Which strain along [0001] under uniaxial stress gives AlGa2InO6 (R3) a band gap of 4.412 eV, within 0.002 eV? Runs with HSE06@PBE in GPAW 26.7.0 settle the question. Before these calculations, the structures had been relaxed with PBEsol. Calculations are available only at the following settings: -3, -1.5, 0, +1.5 and +3 %.

The run at -3 % comes first and gives 4.418 eV.

Because the first setting lay at the limit of the range and the value came out too high, only one side is left to search. The run at -1.5 % gives 4.412 eV. The result meets the target of 4.412 eV within the tolerance, so no further run is needed. The search took two runs.